Here I try to find, out of 10 crystals of 5 elements, one whose longitudinal speed of sound is 4.680 km/s within 0.100 km/s. Each candidate is calculated separately with PET-OMAD-S in UPET 0.3.1.

Earlier calculations provide the mean nearest-neighbour distance for each candidate, as follows.

```
candidate     structure  mean nearest-neighbour distance (Å)
Ti4NbW2MoSi8       Amm2                                2.579
TaNbSbPS2            Cm                                2.485
ZnCd3Hg2Se5S       P3m1                                2.574
Al3GaInB3N8          Pm                                1.714
TaNbSbPS2            Pm                                2.484
LiLaCdSbAs         Pmmm                                2.859
Zn2Cu4SiGeS8         C2                                2.230
Cd2Pb2TeSe2S         Pm                                2.808
Al4GaInAs2P4         C2                                2.400
CuAgHgSiSe4         I-4                                2.400
```

Earlier results for crystals of 5 elements show that those with a larger mean nearest-neighbour distance mostly have a lower longitudinal speed of sound. I used this to choose among the candidates.

ZnCd3Hg2Se5S comes first, and its longitudinal speed of sound is 3.388 km/s. The result is too low. I move to a smaller mean nearest-neighbour distance and try Al4GaInAs2P4 (2.400 Å), which gives 5.910 km/s. A linear estimate from the last two results points to a mean nearest-neighbour distance near 2.485 Å. The closest remaining candidate is TaNbSbPS2 (Cm), at 2.485 Å, which gives 4.683 km/s. With this result, the search is complete. This is the crystal I was after.